Which of 14 crystals that contain cadmium has a minimum optical phonon frequency of 98 cm⁻¹, within 3 cm⁻¹? We calculate the minimum optical phonon frequency one candidate at a time with PBEsol in Quantum ESPRESSO.

The table below lists the volume per atom for each candidate, taken from earlier calculations.

| candidate | structure | volume per atom (Å³) |
|---|---|---|
| Al2CdPd | Heusler | 16.09 |
| AlInCdO4 | R3m | 12.20 |
| SrCdF4 | P4/mmm | 14.45 |
| Cd2HgTeS2 | P3m1 | 27.97 |
| InCdPS | R3m | 25.03 |
| CdPbSe2 | P4/mmm | 25.39 |
| CdAs2 | I4_122 | 24.71 |
| MgCdC2O6 | R-3 | 10.31 |
| Cd3SnSe4 | P4/mmm | 23.21 |
| ZnCd2SeS2 | Imm2 | 23.89 |
| Cd3SnTe4 | P4/mmm | 27.91 |
| CdHgS2 | P-4m2 | 25.13 |
| BaCdAsF | P4/nmm | 22.73 |
| BeCdTeSe | Pmm2 | 24.82 |

Earlier results for crystals that contain cadmium show that those with a larger volume per atom mostly have a lower minimum optical phonon frequency. We use this to guide the choice. The search begins with ZnCd2SeS2 and obtains 52 cm⁻¹. The value lies below the target, so the next candidate has a smaller volume per atom: Al2CdPd at 16.09 Å³, giving 54 cm⁻¹. The result falls short of the target. Next comes MgCdC2O6, whose volume per atom is smaller at 10.31 Å³, and it yields 130 cm⁻¹. A linear estimate from the last two results suggests a volume per atom of roughly 12.74 Å³. The closest remaining candidate is AlInCdO4 (12.20 Å³), which yields 68 cm⁻¹. We now compare the remaining candidates with the range that the search rule and the results define: a volume per atom between 10.31 Å³ and 12.20 Å³. None of them lies inside it, and the search closes here. The nearest value so far is 68 cm⁻¹, for AlInCdO4.